Calculations with PBE+U in VASP are run on 10 crystals that contain copper in turn. The aim is a maximum atomic spin moment of 6.65 μB. The tolerance is 0.20 μB. Earlier calculations give the volume per atom for every candidate. They are listed below.

```
candidate    structure  volume per atom (Å³)
Ni2Cu2O3          Fddd                 12.68
Mn2CuF6       P4_2/mnm                 12.97
EuCu5Ag           Pnma                 16.20
CrCoCuF6        P4_2nm                 12.39
VCuOF4          P2_1/c                 12.52
FeCu2F4         P4_122                 14.57
EuAl4Cu           Cmcm                 18.77
Na3V3CuO8          P-1                 11.45
CoNi9Cu2O16      P-4m2                 10.13
Gd3Ga4Cu4           Cm                 19.21
```

Earlier results cover crystals that contain copper. They show that a larger volume per atom mostly comes with a larger maximum atomic spin moment. The workflow uses this to pick candidates.

Gd3Ga4Cu4 is calculated first. It gives 6.98 μB.

The value exceeds the target. A crystal with a smaller volume per atom is chosen next: EuAl4Cu, at 18.77 Å³. It gives 6.69 μB.

This crystal meets the tolerance. The search among candidates is complete.